A longitudinal speed of sound of 4.9 km/s, within 0.1 km/s, is the target. The 11 candidates are crystals of four elements, and each is calculated individually with PET-OMAD-S+D3(BJ) in UPET. The mean atomic mass of each candidate is already known and listed below.

| candidate | structure | mean atomic mass (u) |
|---|---|---|
| MgZnCd2Se4 | Amm2 | 79 |
| Sc2Al3GaN6 | P3m1 | 27 |
| InCd2CuSe4 | I-42m | 90 |
| NaVSeS | P-6m2 | 46 |
| Zn2SiGeAs4 | I-4 | 66 |
| LiInW2O8 | P2 | 51 |
| Ga4In4As7P | Pm | 81 |
| Mg2Cd3Hg3S8 | P222 | 78 |
| In4GeSb2Te | I-42m | 113 |
| Zr3HfPb4S12 | Pm | 83 |
| Zn2SiGeP4 | I-4 | 44 |

The choice of candidates rests on earlier results for crystals of four elements. In these, the longitudinal speed of sound is mostly lower where the mean atomic mass is higher.

Zr3HfPb4S12 is calculated first. The result is 3.5 km/s. Since the result is too low, Zn2SiGeAs4 is chosen next for its lower mean atomic mass of 66 u. It yields 5.0 km/s. The target was 4.9 km/s, and this result lies within the tolerance. This crystal is therefore the one that was sought.